Here we search for a volume per atom of 14.61 Å³, within 1.00 Å³, among 10 crystals of space group Pm-3m. Candidates are calculated one at a time with PBE in VASP 6.6.1. For every candidate, the mean atomic mass is known in advance. Here are the values:

| candidate | mean atomic mass (u) |
|---|---|
| Ru | 101 |
| Sr2Br3 | 83 |
| AlCu6 | 58 |
| Ga3N2 | 47 |
| Cs | 133 |
| Ga4AsN3 | 49 |
| Ag3BiAs | 122 |
| ZnCd3O | 84 |
| Ba3AlB | 90 |
| CsGe3Cl | 77 |

For crystals of space group Pm-3m, a higher mean atomic mass mostly goes with a larger volume per atom, according to earlier results. This helps us decide which candidate to try.

The first candidate is ZnCd3O, and its volume per atom comes out as 19.95 Å³.

Since we are above the target, we move to a lower mean atomic mass and try CsGe3Cl, with a mean atomic mass of 77 u. This gives 31.21 Å³.

CsGe3Cl does not follow the rule of thumb and moves us away from the target. The mean atomic mass is only a rough guide, so we carry on. We need a lower result, which points to a lower mean atomic mass. AlCu6, with 58 u, gives 15.60 Å³.

This lies within the tolerance of the target, so we have found our crystal.